## Searching among crystals that contain bismuth for a given volume per atom

This section searches 12 crystals that contain bismuth for a crystal with a volume per atom of 23.1 Å³, to within 0.7 Å³. Each candidate in turn is calculated in Quantum ESPRESSO with PBE. The following table gives the mean atomic mass, known already, for all candidates.

```
candidate             mean atomic mass (u)
Ge2BiSb3Te8 (R3m)                   124.31
VBi2AsO8 (I-4)                       55.98
In2Bi (antifluorite)                146.21
ScAlInBiO6 (R3)                      49.17
Ca2LiBiO4 (P4/mmm)                   45.01
InBBiP (Pmm2)                        91.40
CsTlBi2O4 (C2)                      102.41
GaInBiP (Pmm2)                      106.12
AuBi2 (P6/mmm)                      204.98
Sr2AlCdBi4 (I-4m2)                  143.82
ZnAlCuBi2 (Pmmm)                    114.77
TiMn2BiO6 (R3)                       46.27
```

Earlier results for crystals that contain bismuth show that those with a higher mean atomic mass mostly have a larger volume per atom. This trend guides the choice of candidates.

Calculated first, AuBi2 has a volume per atom of 27.9 Å³.

Being too high, the value points to a lower mean atomic mass. Accordingly, In2Bi (146.21 u) is calculated next, giving 34.7 Å³.

The step to In2Bi did not bring the value closer to the target, despite the rule of thumb. Evidently the mean atomic mass is not the only factor, and the search proceeds. With the last value too high, InBBiP is taken next, as its mean atomic mass (91.40 u) is lower. The calculation yields 23.4 Å³.

That matches the target of 23.1 Å³ within the tolerance, so this is the crystal that was looked for.